CdHgTeSe (R3m): which strain along [0001] under uniaxial stress gives a mean nearest-neighbour distance of 2.6916 Å, to within 0.0005 Å? Calculations with PBEsol in VASP should answer this. The available settings are -1, -0.5, 0, +0.5 and +1 %. No runs are possible between or beyond them.

Began at 0 % and got 2.6865 Å.

+1 % next, because the value is too low and stretching a crystal usually moves its atoms apart. Result: 2.6914 Å. This meets the target. Setting +1 %, result 2.6914 Å, after two runs.